**Target volume per atom for Hf2Pd (I4/mmm) through adjustment of the biaxial strain in the (001) plane**

Using PBE in CP2K, we look for the biaxial strain in the (001) plane at which the volume per atom of Hf2Pd (I4/mmm) equals 19.59 Å³ to within 0.01 Å³. For this question the available settings are -1, -0.5, 0, +0.5 and +1 %. Intermediate values cannot be run.

The first run, at -0.5 %, gives 19.53 Å³. The result so far is too low, and stretching a crystal usually gives it more volume. On that basis the search continues with +0.5 %, which returns 19.66 Å³. A linear estimate from the last two runs puts the target near -0.04 %. We run at 0 %, the closest setting available, and get 19.59 Å³. This is within the tolerance, so the search ends here.

For reference, every run is collected in the following table in the order it was carried out.

| strain (%) | volume per atom (Å³) |
|---|---|
| -0.5 | 19.53 |
| 0.5 | 19.66 |
| 0 | 19.59 |